Biaxial strain in the (11-20) plane as a control on the volume per atom of Nb5N6 (P6_3/mcm)

I now ask what biaxial strain in the (11-20) plane brings the volume per atom of Nb5N6 (P6_3/mcm) to 11.083 Å³, allowing a tolerance of 0.030 Å³. To find out, I carried out a series of PBEsol calculations in VASP 6.6.1. Calculations are available only at the following settings: -2, -1, 0, +1 and +2 %.

The run at 0 %, with which I began, gives 10.882 Å³. The search has so far produced a value that is too low. As stretching a crystal usually gives it more volume, the setting to try next is +2 %. Its result is 11.174 Å³. From the last two runs, a linear estimate puts the target at roughly +1.4 %. At +1 %, the nearest available setting, the result is 11.027 Å³. I have to conclude that none of the available settings is within the tolerance. The results for the neighbours +1 % and +2 % bracket the target of 11.083 Å³. Of these, +1 % comes closest, giving 11.027 Å³. A straight line through the two results would meet the target at roughly +1.4 %.